Mean nearest-neighbour distance of SiC (P6_3mc) as a function of shear strain between [11-20] and [0001]

The task for SiC (P6_3mc) is to find the shear strain between [11-20] and [0001] that brings its mean nearest-neighbour distance to 1.8768 Å, within 0.0006 Å, using EDIP calculations in LAMMPS. Only 0, +1.8, +3.6 and +5.4 % are available as settings for the runs.

A first run is made at 0 % and gives 1.8889 Å.

With the starting run at the edge of the range and its value too high, all remaining candidates lie on one side. Result for +1.8 %: 1.8845 Å.

The target should fall at about +5.0 %, going by a straight line through the last two runs. +5.4 % is the nearest available choice and gives 1.8765 Å.

Close enough to 1.8768 Å. Done after three runs.